**Formation energy across crystals that contain magnesium: progress toward a match**

Which of 13 crystals that contain magnesium has a formation energy of -1.3315 eV/atom, within 0.0900 eV/atom? To answer this, we calculated the formation energy of the candidates one at a time, with r2SCAN in VASP 6.6.1. Previous calculations provide the mean nearest-neighbour distance for all candidates, which are summarised in the table that follows.

```
candidate,structure,mean nearest-neighbour distance (Å)
MgZnS2,Cm,2.36
Mg2ZnSe2S,Cmc2_1,2.42
MgIn2O4,I4/mmm,1.96
MgSc4CdS8,F-43m,2.52
Mg2AlPd,F-43m,2.77
MgZn2CdS4,Cm,2.38
Mg2SiSnO6,Cm,1.83
Mg3SnTe2Se2,Pmmm,2.87
Mg2NbAlO6,Fm-3m,2.01
MgSiSb2,R3m,2.61
Mg2SiSnAs4,I-4,2.46
La4MgIn3Ag8,Pm-3m,3.11
Mg6CdTe4Se3,R3m,2.67
```

Earlier results for crystals that contain magnesium show that those with a larger mean nearest-neighbour distance mostly also have a higher formation energy, and this was used to guide the choice of candidates. The search opened with MgIn2O4, which gave -1.7359 eV/atom. As that fell short of the target, Mg2NbAlO6 followed, a crystal with a larger mean nearest-neighbour distance (2.01 Å), and it gave -2.6786 eV/atom. The calculation for Mg2NbAlO6 did not follow the rule of thumb and led away from the target, so the mean nearest-neighbour distance cannot be the whole story. We pressed on with the remaining candidates. With the value below the target, we moved to MgSiSb2, whose mean nearest-neighbour distance of 2.61 Å is larger, and found 0.0345 eV/atom. Drawing a straight line through the two most recent results points to a mean nearest-neighbour distance of roughly 2.31 Å. Among the candidates left, MgZnS2 lies closest, at 2.36 Å, and its calculation returned -1.3118 eV/atom. This is the crystal that was sought, so the search ended here after four runs.